### Searching crystals that contain strontium for a target minimum direct gap

The task is to find a crystal with a minimum direct gap of 3.6 eV, within 0.1 eV, among 10 crystals that contain strontium. Calculations run one by one with PBE+U in SIESTA 5.4.2. Before these calculations, the geometries were relaxed with PBEsol.

The table lists the mean atomic mass of all candidates, known beforehand.

```
candidate         structure  mean atomic mass (u)
Sr2ZrTiO6              I4/m                  41.0
BaSrTi2O6               R3m                  41.7
BaSrHf2O6              Imm2                  67.8
BaSrTi2O6              Imm2                  41.7
SrTiO3     cubic perovskite                  36.7
BaSrZr2O6              Imm2                  50.3
Sr2HfTiO6            P4/mmm                  49.8
SrTiO3                 P4mm                  36.7
Sr2ZrTiO6              P4mm                  41.0
BaSrHf2O6            P4/mmm                  67.8
```

Earlier results for crystals that contain strontium show a trend. Those with a higher mean atomic mass mostly have a larger minimum direct gap. This guides the choice of the next candidate.

The first candidate is Sr2ZrTiO6 (P4mm). Its minimum direct gap comes out as 2.8 eV. Too low. So the next pick has a higher mean atomic mass. BaSrZr2O6, with 50.3 u, gives 3.6 eV. This is the crystal the search was for. The search ends.